## Matching of a target minimum direct gap within a set of crystals of space group R3

The task is to identify which of 8 crystals of space group R3 has a minimum direct gap of 1.045 eV within 0.090 eV. Candidates are calculated one after another with PBE, using VASP.

Values of formation energy from earlier calculations are given below for all candidates.

```
candidate   formation energy (eV/atom)
MgZnGe2O6                      −1.8454
In3BiO6                        −1.4462
Sc3InO6                        −3.0189
Ga3InO6                        −1.7272
TiAg2WS6                       −0.4294
HfTiCd2O6                      −2.3513
AlIn5N6                        −0.1291
NaLiNbSbS6                     −0.7131
```

In earlier results for crystals of space group R3, the formation energy and the minimum direct gap mostly change in opposite directions. This relation, limited to crystals of space group R3, served as a guide in the search. The first candidate is Sc3InO6, for which a minimum direct gap of 3.829 eV is obtained. With the result above the target, NaLiNbSbS6 is selected next for its higher formation energy of −0.7131 eV/atom. This yields 0.595 eV. Since the value is too low, the search moves to a lower formation energy. For In3BiO6, with −1.4462 eV/atom, 2.318 eV is obtained. A formation energy between −1.4462 eV/atom and −0.7131 eV/atom is indicated by the search rule together with the results obtained so far. Since no untried candidate has a formation energy within these bounds, no further calculations were carried out. The closest result, 0.595 eV, was obtained for NaLiNbSbS6.